## Finding the share of P replaced by Sb at which Al3In3As2P4 (Cm) reaches a given lattice parameter b

In this exercise we look for the share of P replaced by Sb at which Al3In3As2P4 (Cm) has a lattice parameter b of 4.22 Å, within 0.01 Å. The calculations are done with PBEsol in VASP. Runs are available only at 0, 25, 50, 75 and 100 %, and no intermediate settings may be used.

The first run, at 100 %, gives 4.35 Å.
The first run sat at the very edge of the available settings, and its value came out too high. That leaves only one direction in which to move, so the next run uses 50 %. The result is 4.19 Å.
The results at 50 % and 100 % bracket the target, so we choose 75 % between them. This gives 4.26 Å.
No available setting meets the tolerance. The target of 4.22 Å lies between the results for the neighbouring settings 50 % and 75 %, but both miss it by too much. Of the two, 50 % comes closest, giving 4.19 Å, and a straight-line interpolation between them places the target at about 61 %.